Which of the 9 elemental crystals has a Young's modulus of 30.2 GPa, give or take 2.0 GPa? I checked one candidate at a time with CHGNet 0.3.0 calculations in the chgnet package.

Earlier calculations already give the volume per atom of every candidate, listed below.

| candidate | structure | volume per atom (Å³) |
|---|---|---|
| Cu | fcc | 11.83 |
| Zr | P6/mmm | 23.17 |
| Ta | bcc | 18.36 |
| Pt | R-3m | 15.72 |
| Ni | fcc | 10.75 |
| Fe | bcc | 11.54 |
| Y | fcc | 32.93 |
| Al | hcp | 16.62 |
| Hf | fcc | 22.39 |

Among elemental crystals, a larger volume per atom has mostly gone with a lower Young's modulus in earlier results. That steered which candidate I picked next. I started with Al, which gave 33.0 GPa. With the result too high, Ta came next because of its larger volume per atom (18.36 Å³). It gave 77.2 GPa. Against the rule of thumb, Ta took the result further from the target, which shows that the volume per atom isn't all that matters. With the result too high, Hf came next because of its larger volume per atom (22.39 Å³). It gave 30.0 GPa. That matches the target of 30.2 GPa, so the search among the crystals ended here after three runs.